# Tuning the density of Co5CuAg6 (P3m1) by biaxial strain in the (10-10) plane

For Co5CuAg6 (P3m1), we look for the biaxial strain in the (10-10) plane that gives a density of 9.83 g/cm³, accepting a deviation of 0.02 g/cm³. The runs are done with VASP 6.6.1 at the PBE level. Keep in mind that calculations are possible at -3.6, -2.4, -1.2 and 0 % and at no other settings.

The first run, at 0 %, gives 9.52 g/cm³. Known from physics: stretching a crystal usually lowers its density. With the current value too low, the search moves to -1.2 % and obtains 9.65 g/cm³. From a linear estimate through the two most recent runs, the target should lie at about -2.9 %. The next run is at -2.4 %, the nearest available setting, and gives 9.78 g/cm³. Since the last step moved toward the target but fell short, we continue in the same direction to -3.6 %, which yields 9.90 g/cm³. Between -3.6 % and -2.4 % there is no further setting to try. Their results bracket the target of 9.83 g/cm³, but neither lies within the tolerance, so the search stops here. We report -2.4 % as the closest, with 9.78 g/cm³, and note that a linear interpolation places the target at about -2.9 %.